The search is among 11 crystals of space group R3. The target is an elastic constant C44 of 47.8 GPa, within 3.0 GPa. Calculations are made singly, with SevenNet-l3i5+D3(BJ) in SevenNet 0.13.0.

Earlier work provides mean nearest-neighbour distance for each candidate, as listed in the following table.

```
candidate	mean nearest-neighbour distance (Å)
CdGeCl6	2.36
YAl3O6	1.91
MgZn5O6	1.98
HfZn2PbO6	2.03
Mg2TiSiO6	1.86
NaLiNbSbO6	2.01
La3ScO6	2.21
Zn2GeSnO6	1.95
La5AlO9	2.17
MgCdSn2O6	2.08
ScGaIn2O6	2.04
```

Among crystals of space group R3, a larger mean nearest-neighbour distance has mostly been found together with a lower elastic constant C44. The choice of candidates is guided by this.

1. A first calculation is made for Zn2GeSnO6. It gives 77.1 GPa.
2. This is too high. So a crystal with a larger mean nearest-neighbour distance is taken next: ScGaIn2O6, with 2.04 Å. It gives 65.0 GPa.
3. A linear estimate points to a mean nearest-neighbour distance of about 2.17 Å. Among the remaining crystals, La5AlO9 is closest (2.17 Å). For it, 22.7 GPa is found.
4. A straight line through the last two results puts the target at a mean nearest-neighbour distance of about 2.09 Å. Of the crystals left, MgCdSn2O6 comes nearest, with 2.08 Å. It gives 47.6 GPa.

This crystal meets the requirement. The search is finished after four runs.